Protocol: the share of Zn replaced by Cd needed for a target mean nearest-neighbour distance of MgZn5O6 (P31m)

At which share of Zn replaced by Cd does the mean nearest-neighbour distance of MgZn5O6 (P31m) come to 2.002 Å, within 0.007 Å? I settle this with SevenNet-0 calculations in SevenNet. I can run the calculations only at the following settings: 0, 20, 60, 80 and 100 %.

I begin with a run at 60 % and obtain 2.050 Å. Too high so far. Since a single point does not tell me the direction, I run at 80 % as well and obtain 2.074 Å. A straight line through the last two runs reaches the target at about 20 %. The nearest available setting is 20 %, which gives 2.016 Å. The linear estimate from the last two runs is about 6 %. The closest setting is 0 %. It gives 1.998 Å. The result lies within the tolerance. I end the search after four runs.